Finding the biaxial strain in the (001) plane that gives In5Ni2AuPd2 (Pm) a set strain normal to the plane

Target: a strain normal to the plane of 2.6 % for In5Ni2AuPd2 (Pm), within 0.2 %. Calculations with PET-MAD-S 1.6 in UPET search over biaxial strain in the (001) plane. Available settings for runs: -2, -1, +1 and +2 %, and none in between.

Starting at +1 % gives -1.2 %. It is known that a crystal that is stretched in a plane usually gets thinner across it. With the current value too low, the next setting is -2 %, giving 2.5 %. That is close enough to 2.6 %, within tolerance, so no further run is made.